At what biaxial strain in the (001) plane does the band gap of Al8Se5S3 (Pm) reach 2.15 eV, within 0.01 eV? We answer this with GLLB-SC calculations in GPAW 26.7.0. Relaxation of the structures had been done with PBE+D3(BJ) ahead of these runs. We can carry out calculations at 0, +0.8, +1.6 and +2.4 %, and at no other settings.

A first calculation at +1.6 % yields 2.10 eV. The value lies below the target, so a second point at 0 % was calculated to fix the direction. It gives 2.22 eV.

Drawing a straight line through the last two results suggests about +0.93 %. The nearest setting we can use is +0.8 %, giving 2.15 eV. This is close enough to 2.15 eV, and the search ends after three runs.